Among 10 crystals that contain magnesium, we look for one with a formation energy of -1.2826 eV/atom, within 0.1000 eV/atom. The formation energy is calculated for one candidate at a time with MACE-MPA-0 in MACE. The starting point is the volume per atom of each candidate, which earlier calculations have already supplied:

| candidate | volume per atom (Å³) |
|---|---|
| Mg6Al3GaO12 (Cm) | 11.1 |
| MgBi2O6 (P-42_1m) | 13.8 |
| Mg2Zn (R32) | 20.0 |
| Mg3Au (P-6m2) | 21.3 |
| SrCaMg4 (P6_3mc) | 29.8 |
| MgZnO2 (C2/c) | 9.9 |
| La2MgGeO6 (P4/mmm) | 11.9 |
| Mg2SbBr (R-3m) | 26.6 |
| MgNiPCl (I-4m2) | 18.3 |
| Mg4PbTe4Se (R3m) | 35.3 |

For crystals that contain magnesium, earlier results suggest a useful rule: where the volume per atom is larger, the formation energy is mostly higher too. This helps decide which candidate to try.

The calculation for Mg3Au, the first candidate, gives -0.1936 eV/atom. The result is above the target. Turning to a crystal with a smaller volume per atom, we pick La2MgGeO6 (11.9 Å³) and get -2.8879 eV/atom. Following a straight line through the latest pair of results gives a volume per atom of about 17.5 Å³. At 18.3 Å³, MgNiPCl is the closest candidate left, and it gives -0.5278 eV/atom. Joining the last two results with a straight line points to a volume per atom near 16.3 Å³. The closest remaining candidate is MgBi2O6, at 13.8 Å³, which yields -1.3372 eV/atom. This result is within the tolerance, and so this crystal is the answer to the search.